The question is simple to state: what shear strain between [001] and [110] gives Pb4Te2SeS (P4/mmm) a minimum direct gap of 0.306 eV, to within 0.002 eV? Calculations with r2SCAN in the unnamed plane-wave code provide the answer. I can only run the calculation at the following settings: 0, +1.5, +3 and +4.5 %.

I begin at +1.5 %, which gives 0.300 eV.

This falls short of the target. To learn which way the value moves, I need a second run, and at +4.5 % I get 0.219 eV.

Since the last step took me further from the target, the next run is at 0 %, on the other side. It yields 0.311 eV.

Neither 0 % nor +1.5 % gives a result within the tolerance, although the target of 0.306 eV lies between them and no setting is available in between. The closest is 0 % with 0.311 eV. Interpolating linearly, I estimate that the target is reached at about +0.7 %.